# Selecting from crystals of space group R3m by isotopically pure lattice thermal conductivity at 300 K

We look among 9 crystals of space group R3m for one with an isotopically pure lattice thermal conductivity at 300 K of 53 W/(m K), within 1 W/(m K). The candidates are calculated one after the other with PET-OMAD-S, using UPET.

Each candidate's Debye temperature, known from earlier work of this kind, is given in the table that follows.

| candidate | elastic Debye temperature (K) |
|---|---|
| Ga2In5As7 | 243.62 |
| YSc3InN5 | 671.40 |
| Ga2In5Sb7 | 201.28 |
| In5Sb4As | 197.31 |
| Ga3In2P5 | 335.36 |
| Ga3In2N5 | 468.09 |
| AlIn4As5 | 245.93 |
| Ga2In5N7 | 400.05 |
| Ga2In5P7 | 309.15 |

Since earlier results for crystals of space group R3m show the isotopically pure lattice thermal conductivity at 300 K mostly to be higher when the Debye temperature is higher, the candidates are chosen with this in mind.

For the first candidate, Ga2In5P7, the isotopically pure lattice thermal conductivity at 300 K comes out at 27 W/(m K). That is too low, so the next candidate is a crystal with a higher Debye temperature: Ga3In2N5, whose Debye temperature is 468.09 K. It gives 53 W/(m K). Since this agrees with 53 W/(m K), the crystal sought has been found, after two runs.